**A target density of states near the Fermi level among crystals that contain bismuth**

Among 8 crystals that contain bismuth, which one has a density of states near the Fermi level of 0.430 states/eV per atom? The tolerance is 0.002 states/eV per atom. Candidates are calculated one after another with AM05 in VASP 6.6.1. The atomic positions and cell shapes were taken from a prior PBEsol relaxation.

The table below lists the mean atomic mass of each candidate, which is already known.

| candidate | mean atomic mass (u) |
|---|---|
| Ni4CuAgBi2 (Pm) | 103.0 |
| AuPtSn6Bi2 (C2) | 152.2 |
| CuAuSn6Bi2 (C2) | 139.1 |
| BiVO4 (P4/mmm) | 54.0 |
| AuBiTe4 (P2/m) | 152.7 |
| AgAuSn6Bi2 (C2) | 143.5 |
| AuPdSn6Bi2 (C2) | 143.4 |
| NiAuSn6Bi2 (C2) | 138.6 |

Among crystals that contain bismuth, a higher mean atomic mass mostly goes with a lower density of states near the Fermi level. The search uses this rule to choose the next candidate.

We start with CuAuSn6Bi2. The calculation gives 0.464 states/eV per atom. The result exceeds the target. So we choose AuPtSn6Bi2, whose mean atomic mass is higher at 152.2 u. Its result is 0.429 states/eV per atom. This crystal fulfils the target of 0.430 states/eV per atom. The search is complete.